At which share of Hg replaced by Zn does the density of HgTe (zinc blende) come to 6.9 g/cm³? The tolerance is 0.1 g/cm³. Runs are done with PBEsol in Quantum ESPRESSO 7.5. The available settings are 0, 25, 50, 75 and 100 %. No others can be run.

At 100 %, the first calculation gives 5.7 g/cm³. An extreme setting was used for the first run. The value it gave was too low. The search can only move one way from there. 75 % came next. It gave 6.4 g/cm³. The last two points on a straight line give about 57 % for the target. The run goes to 50 %, the nearest option, and gives 6.9 g/cm³. The value is within the tolerance. The target was 6.9 g/cm³. Runs made: three runs.